**Formation energy of crystals that contain indium: search for a target value**

Among 10 crystals that contain indium, one with a formation energy of -0.1708 eV/atom, to within 0.0200 eV/atom, is sought. Each candidate is calculated in turn with PET-OMAD-S in UPET.

Earlier calculations provide the mean nearest-neighbour distance of all candidates. They are listed here.

| candidate | structure | mean nearest-neighbour distance (Å) |
|---|---|---|
| Al7InSb7As | Cm | 2.61 |
| InAuTe2 | R3m | 2.75 |
| Ga4In3Sb2As5 | R3m | 2.55 |
| ScGa2In3N6 | P3m1 | 2.04 |
| In6SbAsP4 | C222 | 2.58 |
| Al3InP4 | P-43m | 2.40 |
| CuInS2 | P-4m2 | 2.33 |
| Al2InAsN2 | Imm2 | 2.05 |
| Al2InBSb4 | P3m1 | 2.54 |
| Sc3Ga2InN6 | C2/m | 2.17 |

Earlier data on crystals that contain indium show that the formation energy is mostly higher where the mean nearest-neighbour distance is larger. This holds for crystals that contain indium and directs the search. ScGa2In3N6 comes first and gives a formation energy of -0.4423 eV/atom. The result falls short of the target. CuInS2, whose mean nearest-neighbour distance is larger at 2.33 Å, follows and gives -0.5085 eV/atom. CuInS2 goes against the rule of thumb and moves away from the target. Other factors than the mean nearest-neighbour distance play a part, and the search goes on. With the value too low, the next candidate is In6SbAsP4, with a larger mean nearest-neighbour distance (2.58 Å). It yields -0.1591 eV/atom. The crystal matches the target of -0.1708 eV/atom. The search ends after three runs.